## Screening crystals that contain oxygen for a target maximum atomic orbital moment

The aim here is to find which of 9 crystals that contain oxygen has a maximum atomic orbital moment of 0.071 μB within 0.002 μB, calculating the maximum atomic orbital moment with r2SCAN+SOC in VASP for one candidate at a time. The crystal structures used here had been relaxed beforehand with r2SCAN.

For each candidate, the maximum atomic spin moment is already known from previous calculations and is shown below.

```
candidate           max. spin moment of an atom (μB)
Ba2TaFeO6 (P4/mmm)                              3.98
VO2 (P4_2/mnm)                                  1.11
Sr2TaFeO6 (P4/mmm)                              3.99
TaFePb2O6 (Pmm2)                                4.12
Ba2WMoO6 (Fm-3m)                                1.93
TaFePb2O6 (P4/mmm)                              4.08
IrWO4 (I4_1md)                                  0.86
MnO (wurtzite)                                  4.50
CrAg2O2 (P-3m1)                                 2.73
```

The choice of candidates was guided by a trend seen earlier for crystals that contain oxygen: where the maximum atomic spin moment is larger, the maximum atomic orbital moment is mostly smaller.

1. The first calculation, for IrWO4, gives a maximum atomic orbital moment of 0.145 μB.
2. To bring the value down, the search moves to a larger maximum atomic spin moment and takes CrAg2O2 (2.73 μB), which gives 0.028 μB.
3. A straight line through the last two results puts the target at a maximum atomic spin moment of about 2.04 μB. Of the candidates left, Ba2WMoO6 comes nearest, at 1.93 μB, and it gives 0.070 μB.

This is the crystal the search was looking for, so no further candidates were examined.